Adjusting pressure to reach a chosen band gap for Ba3Ti2SnO9 (P4/mmm)

For Ba3Ti2SnO9 (P4/mmm), at which pressure does the band gap come to 1.919 eV within 0.009 eV? This is settled by revTPSS calculations in VASP 6.6.1. The geometries used here come from an earlier relaxation with PBE. Only 0, 4, 8 and 16 GPa are on offer as run settings.

The first run, at 4 GPa, gives 1.868 eV.
As the value is too low and a single run gives no direction, the next run is at 8 GPa. It comes out at 1.914 eV.
This meets the target of 1.919 eV to within the tolerance, and the search ends.